**Locating the number of layers at which Ga2TeSe (P6_3mc) reaches a target band gap**

Calculations with PBE+D3(BJ) in GPAW 26.7.0 determine the number of layers at which Ga2TeSe (P6_3mc) has a band gap of 0.917 eV, to within 0.050 eV. Runs are available only at 1, 2, 3 and 4 layers.

The first run, at 4 layers, gives 0.361 eV. The first run used the setting at one end of the range, and its value came out too low. That leaves only the settings on one side, so 2 layers is tried next. It gives 0.944 eV. The target is 0.917 eV, and this result is within tolerance. The search ends after two runs.